Finding the strain along [0001] under uniaxial stress that gives VGaC2 (P3m1) the required volume per atom

Target: a volume per atom of 12.175 Å³ for VGaC2 (P3m1), within 0.007 Å³. Setting varied: strain along [0001] under uniaxial stress. Method: PBE in VASP. Only the settings -2.25, -1.5, -0.75 and 0 % can be used here, so any value in between has to be judged from these runs.

We start at 0 %. This gives 12.229 Å³. The current value is too high, and stretching a crystal usually gives it more volume. This points to −0.75 % as the next setting. The run gives 12.179 Å³. The target is met at −0.75 %, with 12.179 Å³.